At which pressure does the mean nearest-neighbour distance of MgZn2O3 (P3m1) come to 1.936 Å, within 0.003 Å? Calculations with PBEsol in VASP are used to answer this. Calculations are available only at the following settings: 0, 4, 8, 12 and 16 GPa.

Starting at 12 GPa, the result is 1.922 Å. The next run uses 4 GPa and gives 1.953 Å. This choice follows from the value so far being too low, since pressure usually brings the atoms closer together. On a straight line through the two latest runs, the target falls at about 8.4 GPa. At 8 GPa, the nearest setting, the value is 1.937 Å. This value is acceptable, being within the tolerance, and the search concludes with three runs in all.